Which of 13 crystals of space group C2/m has a transverse speed of sound of 3.0 km/s, within 0.1 km/s? Calculations with PET-OMat-S in UPET 0.3.1 answer this, one candidate at a time. The volume per atom of each candidate is already known from earlier calculations and is listed in the following table.

```
candidate	volume per atom (Å³)
Ti5SnN6	10.180
Co2Ni4Pt3	12.556
Ni2Mo3	13.713
V2NiSnO8	13.099
La2AlFeO6	11.816
Ga4Ni3	14.611
Hf2Ta3	19.752
CrMo3N2	11.553
Ti4CrWN6	9.565
Al5Co2Ru3	12.855
LiFeS2	14.301
SiC	11.039
Zr3CN2	12.440
```

Earlier results for crystals of space group C2/m show that those with a larger volume per atom mostly have a lower transverse speed of sound. This guides the choice among the candidates.

1. Taking Al5Co2Ru3 as the first candidate, we obtain a transverse speed of sound of 3.9 km/s.
2. As the last result is too high, we move to Ga4Ni3, whose volume per atom is larger at 14.611 Å³, and obtain 2.0 km/s.
3. A straight line through the last two results puts the target at a volume per atom of about 13.687 Å³. Of the candidates left, Ni2Mo3 comes nearest, with 13.713 Å³, and it gives 3.0 km/s.

This time the target is met: Ni2Mo3 gives 3.0 km/s, found after three runs.